The question is which of 15 films with (001) faces has a density of states near the Fermi level of 0.242 states/eV per atom, to within 0.040 states/eV per atom. To answer it, we calculate the density of states near the Fermi level candidate by candidate, using WC in SIESTA. Here is the mean nearest-neighbour distance for each candidate, as found in earlier calculations:

```
candidate      crystal structure                     film  mean nearest-neighbour distance (Å)
FeCo(001)                   Cmme                    7.9 Å                               2.3756
Cu3AuPt(001)                   –  13 Å, Au at the surface                               2.5629
ZrHfAg(001)                    –  12 Å, Hf at the surface                               2.9491
Al2CoNi(001)                P2_1                   13.7 Å                               2.3771
Mg3Ni2O5(001)                  –  10 Å, Ni at the surface                               2.0731
VNi2(001)                   Immm                   11.3 Å                               2.4739
Cu3AgPt(001)                   –  13 Å, Ag at the surface                               2.5621
Zr2Ag(001)                     –  12 Å, Zr at the surface                               2.9704
Mg3Cu2O5(001)                  –  10 Å, Cu at the surface                               2.1092
CrO2(001)               P4_2/mnm                    7.2 Å                               1.7775
TiAl2(001)              I4_1/amd                   18.1 Å                               2.7240
AgW2(001)                   Fmmm                   13.9 Å                               2.7056
VO2(001)                P4_2/mnm                    7.0 Å                               1.8238
PdSi(001)                   Pnma                   12.3 Å                               2.4337
MoO2(001)               P4_2/mnm                    5.4 Å                               1.9015
```

Earlier results tell us something useful about films with (001) faces: when the mean nearest-neighbour distance is larger, the density of states near the Fermi level is mostly higher as well. This guides which candidate we pick.

Our first candidate, AgW2(001), gives 0.836 states/eV per atom. The value is above the target. We move to a smaller mean nearest-neighbour distance and pick Mg3Ni2O5(001), with 2.0731 Å, which gives 0.239 states/eV per atom. This crystal matches the target of 0.242 states/eV per atom, so we are done after two runs.